### Biaxial strain in the (001) plane and the strain normal to the plane of Na2Mg2CS (P4mm)

The task is to find the biaxial strain in the (001) plane at which the strain normal to the plane of Na2Mg2CS (P4mm) reaches -0.5 %, within 0.1 %. PBEsol calculations in SIESTA provide the answer. The setup permits calculations at -1.5, -0.75, +0.75 and +1.5 % and at no other settings.

Starting at +1.5 %, the result is -1.1 %. The current result is too low, and a crystal that is stretched in a plane usually gets thinner across it. The search therefore tries -0.75 % next and obtains 0.5 %. The linear estimate from the last two runs puts the target near +0.66 %. We run the closest setting, +0.75 %, and get -0.5 %. This lies within the tolerance around the target of -0.5 %, so the search stops after three runs.